The task is to find, among 12 crystals of four elements, a crystal whose band gap is 0.992 eV within 0.200 eV. I run HSE06 in VASP for one candidate after another. The crystal structures come from an earlier relaxation with PBE. For each candidate I already have the mean atomic mass, shown in the table below.

```
candidate   structure  mean atomic mass (u)
Sc2ZrHfO7      Cmc2_1                    43
Mg2ZnCdO4          Cm                    36
Sc8AlBN10        R-3m                    27
ZnCdSnO4       Pmc2_1                    51
MnH4Cl2O2        C2/m                    18
TiTaGaO6       P4_2nm                    44
GeSn2Te2Se       P3m1                   107
Y2NbBiO7         Imma                    54
Sc2GaInN4       P-42m                    41
GaInAsN          Pmm2                    68
Ca2TiSnO6         R3m                    34
YAgSO           I-4m2                    61
```

Earlier results for crystals of four elements show that those with a higher mean atomic mass mostly have a smaller band gap. I use this to choose the next candidate.

My first calculation is for GaInAsN, which gives 0.000 eV. Too low. The next candidate should have a lower mean atomic mass, so I pick Y2NbBiO7 (54 u), which gives 3.087 eV. By a straight line through the two latest results, the target should lie at a mean atomic mass near 64 u. The remaining crystal closest to this is YAgSO (61 u). Its result is 0.946 eV. This is the crystal I was after, which ends the search.